The question is which of the 14 crystals that contain aluminium reaches a formation energy of -2.92 eV/atom within 0.10 eV/atom. Each candidate gets its own calculation with MACE-MPA-0 in MACE 0.3.16.

Earlier calculations provide the mean nearest-neighbour distance of every candidate. The table shows them.

| candidate | structure | mean nearest-neighbour distance (Å) |
|---|---|---|
| LaLu2AlO6 | I4/m | 2.009 |
| AlInSb2N4 | P-4m2 | 2.144 |
| Al5GaP3N3 | P3m1 | 2.046 |
| TiNbAl4 | Amm2 | 2.723 |
| AlGaCu2O4 | P-3m1 | 1.899 |
| Al5Cu | P4/mmm | 2.726 |
| Al3InSb3As | R3m | 2.608 |
| SrMgTaAlO6 | F-43m | 2.074 |
| SrTiAl2O6 | I-42m | 1.976 |
| Al2Ni | I4_1/amd | 2.496 |
| Al2CuIr | P4/mmm | 2.584 |
| AlGa4InN6 | Cm | 1.955 |
| Al2Ga3Sb3As2 | R3m | 2.571 |
| Sc3Al2N5 | I4/mmm | 2.044 |

The candidates are crystals that contain aluminium. In earlier results for such crystals, a larger mean nearest-neighbour distance mostly went with a higher formation energy. This rule guides the search. The first calculation, for Al2CuIr, gives -0.58 eV/atom. This is above the target. A candidate with a smaller mean nearest-neighbour distance is needed, and SrTiAl2O6 (1.976 Å) is chosen. It gives -2.94 eV/atom. This crystal is the one sought. No further candidates need checking.